### Which biaxial strain in the (010) plane gives CuAsS (Pnma) the wanted volume per atom

The task is to find the biaxial strain in the (010) plane that brings the volume per atom of CuAsS (Pnma) to 19.144 Å³ within 0.020 Å³. I use r2SCAN in VASP for each run. For the calculations, I am limited to -1, -0.5, 0, +0.5 and +1 %.

A first run at 0 % yields 19.269 Å³.

-0.5 % is the next setting I try, because the value is too high and stretching a crystal usually gives it more volume. It yields 19.153 Å³. With this I have met the target of 19.144 Å³ after two runs.